We seek the thickness of a film with (11-20) faces at which SrAlGe (P-6m2) has a mean nearest-neighbour distance of 2.8049 Å, to within 0.0020 Å, and we use PBE in GPAW 26.7.0 to find it. We can run the calculation only at 4.3, 6.5, 8.7 and 10.8 Å.

The first run, at 8.7 Å, gives 2.7927 Å.
The value falls short of the target, and one point alone gives no direction. We therefore run at 6.5 Å and find 2.7670 Å.
The previous step moves away from the target. We therefore run at 10.8 Å, on the opposite side, and obtain 2.8042 Å.
Here the result reaches the target of 2.8049 Å within the tolerance, and the search ends.